A target mean nearest-neighbour distance among crystals that contain nickel

Which of 13 crystals that contain nickel has a mean nearest-neighbour distance of 2.44 Å, within 0.01 Å? The mean nearest-neighbour distance is calculated with r2SCAN in the unnamed plane-wave code, one candidate at a time.

For every candidate, the mean atomic mass is already known:

```
candidate     structure  mean atomic mass (u)
Ni3Sn          P6_3/mmc                 73.70
Hf2Al3Ni           R-3m                 82.77
TiNi6Ir2Si3          Pm                 72.39
Ni3Cu3Sb2         P-4m2                 76.28
LaNi2SiPb          I4mm                 98.32
Cd4Ni            I4/mmm                101.67
Al2NiCu3O6         C2/m                 33.27
LiNi8            I4/mmm                 52.94
ZrNiRuSi2         I-4m2                 61.43
Ni2PdPtSi3Ge         Pm                 71.97
InNiAuSn           P3m1                122.30
Ti3Ni2Mo         P4/mmm                 59.49
NiWS4              P2/c                 61.80
```

Past calculations on crystals that contain nickel point to a trend. A higher mean atomic mass mostly comes with a larger mean nearest-neighbour distance. This guides the choice of candidates.

First up is Al2NiCu3O6, with a result of 1.85 Å. The result is too low. The next pick is Cd4Ni, with a higher mean atomic mass of 101.67 u. It returns 2.63 Å. The last two results define a straight line. It reaches the target at a mean atomic mass of roughly 85.01 u. Hf2Al3Ni, at 82.77 u, is the nearest candidate left, and it gives 2.68 Å. Against expectation, the result for Hf2Al3Ni drifts away from the target. So the mean atomic mass is only part of the picture. The search carries on. We need a lower value and turn to ZrNiRuSi2, with a lower mean atomic mass of 61.43 u. It returns 2.44 Å. This crystal is the one the search was looking for.